The density of Ti2SiN (R-3m) as a function of the biaxial strain in the (11-20) plane

For Ti2SiN (R-3m), we look for the biaxial strain in the (11-20) plane that brings the density to 4.52 g/cm³, allowing a tolerance of 0.01 g/cm³. Each run is a PBE calculation in Quantum ESPRESSO. The settings open to us are limited to 0, +0.75, +1.5 and +2.25 %, so only these can be considered.

At +0.75 %, the first calculation yields 4.49 g/cm³. We know that stretching a crystal usually lowers its density. With the current value too low, this points to 0 % as the next setting, and the run there gives 4.52 g/cm³. With this, the target of 4.52 g/cm³ is met within the tolerance, and we stop.